Looking through films that contain oxygen for a target ionisation energy

You wanted to know which of the 11 films that contain oxygen has an ionisation energy of 8.44 eV, within 0.10 eV. Since the ionisation energy has to be calculated for one candidate at a time, I ran them one after another with r2SCAN+D4 in VASP 6.6.1. The geometries come from an earlier relaxation with PBEsol, not from these calculations. For each candidate, the band gap is known from earlier calculations. Here they are:

| candidate | crystal structure | film | band gap (eV) |
|---|---|---|---|
| LiGaO2(11-20) | R-3m | 8.7 Å | 3.173 |
| BeO(11-20) | wurtzite | 10.8 Å | 6.851 |
| TeO2(101) | P4_32_12 | 8.1 Å | 2.659 |
| In2O3(0001) | R-3c | 9.7 Å | 1.963 |
| Al2O3(001) | C2/m | 21.9 Å | 3.617 |
| LiAlO2(11-20) | R-3m | 5.6 Å | 4.133 |
| SiO2(001) | P4_32_12 | 8.8 Å | 4.258 |
| Bi2SeO2(101) | I4/mmm | 11.1 Å | 1.749 |
| CdBiBrO2(010) | P2_1/m | 8.4 Å | 3.321 |
| CdO(11-20) | wurtzite | 7.3 Å | 1.017 |
| Mg2ZnO3(10-10) | P-3m1 | 10.4 Å | 0.353 |

Earlier results for films that contain oxygen show that those with a larger band gap mostly have a higher ionisation energy, and I used this to guide the choice.

I started with LiGaO2(11-20), whose ionisation energy came out at 6.24 eV.

To bring the value up, the next candidate needed a larger band gap, so I took SiO2(001) (4.258 eV), which gave 8.41 eV.

This is therefore the crystal the search was meant to find, reached after two runs.